Selecting from crystals of space group C2/m by their maximum zone-centre phonon frequencies without LO shift

This section searches 9 crystals of space group C2/m for one with a maximum zone-centre phonon frequency without LO shift of 1000.0 cm⁻¹, to within 30.0 cm⁻¹. Candidates are calculated one at a time with LDA in CP2K. The following table collects the volume per atom of every candidate, taken from earlier calculations.

```
candidate  volume per atom (Å³)
GePb3                     26.18
InTe                      30.09
SiSnPb                    26.08
Ni3Sn2Sb2                 17.36
SiSnC                     16.43
AlPN2                     12.02
InSe                      24.95
As2Te3                    27.54
InS                       22.15
```

Among crystals of space group C2/m, earlier results show that those with a larger volume per atom mostly have a lower maximum zone-centre phonon frequency without LO shift. This trend guided the choice of candidates.

For As2Te3, the first candidate, the maximum zone-centre phonon frequency without LO shift is 193.5 cm⁻¹. The value falls short of the target, and the search therefore moves to a smaller volume per atom. For AlPN2, with a volume per atom of 12.02 Å³, the result is 980.1 cm⁻¹. This value meets the target within the tolerance, so this crystal is the one being looked for.